**Finding the share of N replaced by C that gives Li2MnN2 (P-3m1) the wanted lattice parameter c**

Problem: at which share of N replaced by C does the lattice parameter c of Li2MnN2 (P-3m1) reach 5.2975 Å, to within 0.0002 Å? We answer this with r2SCAN calculations in the unnamed code. Keep in mind that calculations are available only at 0, 4.17, 6.25 and 12.5 %, so the answer has to be one of these settings.

The first run, at 0 %, gives 5.3037 Å. Result of the first run, at an extreme setting: too high. Settings on one side are therefore excluded, and 6.25 % is run next. It gives 5.2974 Å. The result lies within the tolerance, and we are done. Interpolated between the runs we made, the setting for exactly 5.2975 Å is about 6.15 %.